**Adjustment of biaxial strain in the (0001) plane to meet a density specification for Ga8Se5S3 (P3m1)**

To find the biaxial strain in the (0001) plane that brings the density of Ga8Se5S3 (P3m1) to 4.84 g/cm³ (within 0.01 g/cm³), a series of PBEsol+D3(BJ) calculations was run in GPAW 26.7.0. Runs are available only at -1, 0, +1 and +2 %.

At 0 %, the starting point, the result is 4.91 g/cm³. So far the value is too high, and stretching a crystal usually lowers its density. On that basis +2 % is next. Outcome: 4.78 g/cm³. Drawing a straight line through the last two results puts the target near +1.1 %. At +1 %, the nearest setting available, the result is 4.84 g/cm³. Since this is within tolerance, the search ends after three runs.